This report tracks a search: we vary the biaxial strain in the (100) plane for VF4 (Cmmm) until its in-plane stress reaches 1.003 GPa within 0.200 GPa, calculating with PBE+D3(BJ) in GPAW. We restrict the search to -2, -1, +1 and +2 %, since the setup allows runs at these settings only.

The first result is -1.821 GPa, at -2 %. The current value is too low, and more stretching needs more tensile stress. The next run therefore uses -1 % and returns -0.939 GPa. By a linear estimate, the target lies at about +1.2 %. The run at +1 %, the nearest available setting, gives 0.900 GPa. The value is close enough to 1.003 GPa, so no further runs follow.

The table below lists all runs described above, in the order in which we made them.

| strain (%) | in-plane stress (GPa) |
|---|---|
| -2 | -1.821 |
| -1 | -0.939 |
| 1 | 0.900 |